### Finding the biaxial strain in the (001) plane that gives Al4AsP3 (Cm) the wanted band gap

This entry searches for the biaxial strain in the (001) plane at which the band gap of Al4AsP3 (Cm) is 2.610 eV, allowing 0.020 eV. PBE0@PBE calculations in GPAW supply the values. The crystal structures had been relaxed with PBE before these calculations. For reference, the settings that can be run are 0, +1.2, +2.4 and +3.6 %. Values in between cannot be computed directly.

I start at 0 %, which gives 2.811 eV.

The starting point was the extreme setting, and the value it produced was too high. Because no setting lies further out, the remaining candidates are all on one side. Running +1.2 % gives 2.739 eV.

The straight line through the two latest points crosses the target at roughly +3.3 %. At +3.6 %, the nearest setting, the value is 2.509 eV.

Linearly, the last two runs point to about +2.5 %. The run at +2.4 %, as close as the settings allow, gives 2.619 eV.

With this result inside the tolerance, the search is complete after four runs.

The runs described so far are listed below in the order in which they were done.

```json
[
  {"strain (%)": 0, "band gap (eV)": 2.811},
  {"strain (%)": 1.2, "band gap (eV)": 2.739},
  {"strain (%)": 3.6, "band gap (eV)": 2.509},
  {"strain (%)": 2.4, "band gap (eV)": 2.619}
]
```